## Crystals that contain germanium: a search on shear modulus

Which of 14 crystals that contain germanium gives a shear modulus of 23.52 GPa? We accept results within 3.00 GPa. Calculations use PET-OMAD-S in UPET 0.3.1, one candidate at a time. The table below shows the volume per atom for each candidate. These values come from earlier calculations.

| candidate | structure | volume per atom (Å³) |
|---|---|---|
| BaMgAgGe2 | I-4m2 | 22.894 |
| Ti3NbSi2Ge2 | Pmm2 | 15.342 |
| W2Si3Ge | Cmmm | 13.765 |
| GeSnSbCl | Amm2 | 24.145 |
| GeSnO4 | I4_1md | 10.812 |
| GeSnPb3C3 | Cm | 20.456 |
| LiGaGe | half-Heusler | 17.450 |
| PdPtSiGe | Pmn2_1 | 15.322 |
| GePbSe2 | P4/mmm | 25.348 |
| ZrSi3Ge3C | P3m1 | 19.642 |
| HfTi3Si2Ge2 | Pm | 15.636 |
| Si5Ge4SnC2 | Pm | 17.504 |
| SiGe4Pb3 | P-43m | 28.651 |
| GeSnPb4 | P3m1 | 36.894 |

The choice is guided by earlier results for crystals that contain germanium. They show that a larger volume per atom mostly comes with a lower shear modulus.

First up is Si5Ge4SnC2, with a shear modulus of 35.91 GPa. The result is above the target. The next candidate should have a larger volume per atom. We take ZrSi3Ge3C, whose volume per atom is 19.642 Å³, and get 39.48 GPa. The rule of thumb fails for ZrSi3Ge3C. Its result moved away from the target, so the volume per atom is not the whole story. Since the value is too high, we look for a larger volume per atom. BaMgAgGe2 has 22.894 Å³. It gives 36.02 GPa. A straight line through the last two results puts the target at a volume per atom of about 34.643 Å³. Of the remaining candidates, GeSnPb4 comes nearest (36.894 Å³). It gives 10.12 GPa. From a linear estimate, the target sits at a volume per atom of about 29.651 Å³. SiGe4Pb3 (28.651 Å³) is the closest candidate left. We get 16.67 GPa. Below target. The next choice is GePbSe2, with a smaller volume per atom of 25.348 Å³. Its result is 25.51 GPa. This is the crystal the search was after. It took six runs to find it.